Here's the question: at which share of Ga replaced by Al does the density of ZnGaTlO4 (R3m) reach 7.3 g/cm³, to within 0.1 g/cm³? We answer it with MACE-MPA-0+D3(BJ) calculations in MACE. Here the choice is fixed in advance: a run is possible at 0, 33.3, 66.7 and 100 % and at no other setting.

At 100 %, the first calculation comes out at 7.1 g/cm³. Because the first run used an extreme setting and undershot, every remaining candidate lies on the same side. Next up is 33.3 %, and it comes out at 7.5 g/cm³.

Drawing a straight line through these two points, the target falls at roughly 67 %. We go to 66.7 %, the closest setting we can use, and get 7.3 g/cm³. Close enough to 7.3 g/cm³, and the search ends after three runs.